Target: a lattice parameter a of 5.358 Å for BaCaW2O8 (I-4), within 0.010 Å. The setting to vary is the pressure. All runs use PBEsol in the unnamed plane-wave code. Only 0, 5, 10 and 15 GPa can be used. Other settings are not available for runs.

First run: at 0 GPa, the value is 5.440 Å. So far the result is too high. Since pressure usually shortens the lattice parameters, the search moves to 5 GPa. That run gives 5.351 Å. This is within the tolerance. The search ends. By interpolation, the setting for exactly 5.358 Å is about 4.61 GPa.